Search among crystals of three elements for a prescribed effective hole mass

Target: an effective hole mass of 1.43 mₑ within 0.04 mₑ, among 11 crystals of three elements. Each candidate was calculated individually with WC using PySCF 2.15.1. Prior to these calculations, the crystal structures were relaxed with r2SCAN. Earlier calculations give the following values of the minimum direct gap for the candidates.

```
candidate         structure  minimum direct gap (eV)
B2PN                   P3m1                      1.0
HfSnO3     cubic perovskite                      1.7
GaAlSb2                P3m1                      0.3
HfPbO3     cubic perovskite                      2.4
HfGeO3                  R3m                      3.6
ZnHgS2               P6_3mc                      0.3
Al3SbAs2               P3m1                      0.3
GaAlP2                 P3m1                      1.7
HfSnO3                  R3m                      2.6
InBN2                  P3m1                      0.9
CsZnCl3    cubic perovskite                      1.4
```

Earlier results for crystals of three elements show that those with a larger minimum direct gap mostly have a larger effective hole mass. This trend guided the choice of candidates.

1. The first candidate is HfSnO3 (cubic perovskite), with an effective hole mass of 0.38 mₑ.
2. This is below the target, so a crystal with a larger minimum direct gap was chosen next: HfGeO3, whose minimum direct gap is 3.6 eV. It gives 1.41 mₑ.

This crystal meets the criterion, and the search stops here.